Looking through crystals of the Cu3Au type for a target minimum optical phonon frequency

Which of 15 crystals of the Cu3Au type has a minimum optical phonon frequency of 104 cm⁻¹, within 3 cm⁻¹? We calculate the minimum optical phonon frequency with PET-OMat-S in UPET, one candidate at a time. For each candidate we already have the mean nearest-neighbour distance from previous calculations:

| candidate | mean nearest-neighbour distance (Å) |
|---|---|
| Co3W | 2.539 |
| CdAu3 | 2.970 |
| Ti3Rh | 2.827 |
| Ag3Sb | 3.032 |
| InPt3 | 2.862 |
| Co3Pd | 2.578 |
| InNi3 | 2.639 |
| ScGa3 | 2.916 |
| La3Tl | 3.592 |
| Zr3Hf | 3.193 |
| Sr3Ca | 4.175 |
| Pt3Sn | 2.870 |
| ScIr3 | 2.790 |
| MnBe3 | 2.300 |
| NiPd3 | 2.723 |

Earlier results for crystals of the Cu3Au type show that those with a larger mean nearest-neighbour distance mostly have a lower minimum optical phonon frequency. We use this to guide the choice of the next candidate.

A first calculation for Pt3Sn gives 80 cm⁻¹. That is too low. Moving to a smaller mean nearest-neighbour distance, we take NiPd3, whose mean nearest-neighbour distance is 2.723 Å. Its result is 138 cm⁻¹. From a linear estimate, a mean nearest-neighbour distance of about 2.809 Å should hit the target. Of the remaining crystals, Ti3Rh is closest at 2.827 Å, and its result is 112 cm⁻¹. That is too high. Moving to a larger mean nearest-neighbour distance, we take InPt3, whose mean nearest-neighbour distance is 2.862 Å. Its result is 94 cm⁻¹. After four runs, the search ends without a match. From the results so far and the rule that guided the search, the crystal we are looking for should have a mean nearest-neighbour distance between 2.827 Å and 2.862 Å. However, none of the untried candidates falls in that range. The closest result was that of Ti3Rh, at 112 cm⁻¹.